Biaxial strain in the (11-20) plane and the mean nearest-neighbour distance of NbMoN2 (P-3m1)

Calculations with PBEsol in VASP 6.6.1 are used to find the biaxial strain in the (11-20) plane at which NbMoN2 (P-3m1) attains a mean nearest-neighbour distance of 2.1874 Å, to within 0.0010 Å. Calculations are available only at the settings 0, +1, +2 and +3 %.

The search begins at 0 %, where the result is 2.1784 Å. Physical reasoning fixes the next step. The present value is too low, and stretching a crystal usually moves its atoms apart, so the search continues with +1 %, giving 2.1877 Å. This is within the tolerance, and the search ends after two runs.